Which of 11 crystals of space group P-43m that contain carbon has a linear thermal expansion coefficient at 300 K of 1.7 ×10⁻⁶/K, within 0.1 ×10⁻⁶/K? Each candidate is calculated in turn. The calculations use PBEsol in VASP 6.6.1. For each candidate, the bulk modulus is known from previous calculations. The table collects these values.

| candidate | bulk modulus (GPa) |
|---|---|
| Si4GeC3 | 162.37 |
| SiSn3C4 | 153.80 |
| Si3SnC4 | 196.32 |
| Si3GeC4 | 212.44 |
| Ge5C3 | 135.09 |
| SiGe3C4 | 194.88 |
| Si3C5 | 249.59 |
| GeC7 | 335.58 |
| Si4Ge3C | 99.83 |
| Si7C | 110.00 |
| SiC7 | 348.88 |

Among crystals of space group P-43m that contain carbon, a higher bulk modulus mostly goes with a smaller linear thermal expansion coefficient at 300 K. Earlier results show this. The choice of candidate follows from it.

1. First candidate: SiSn3C4. The calculation gives 3.7 ×10⁻⁶/K.
2. The result is too high. Next comes GeC7, with a higher bulk modulus of 335.58 GPa. Its value is 2.2 ×10⁻⁶/K.
3. That is too high. The next candidate has a higher bulk modulus. It is SiC7, with a bulk modulus of 348.88 GPa. It gives 1.8 ×10⁻⁶/K.

This crystal is the one sought. The search ends.